The question is which share of In replaced by Sc brings the lattice parameter c of NaInS2 (R-3m) to 19.7625 Å, with a tolerance of 0.0100 Å. It is answered with PBEsol calculations in VASP 6.6.1. The available settings are limited to 0, 33.3, 66.7 and 100 %.

A first run at 33.3 % yields 19.8452 Å. Since the result is too high and the direction of change is unknown from one point, a run at 66.7 % is added. It yields 19.7640 Å. This is within the tolerance, and the search ends here.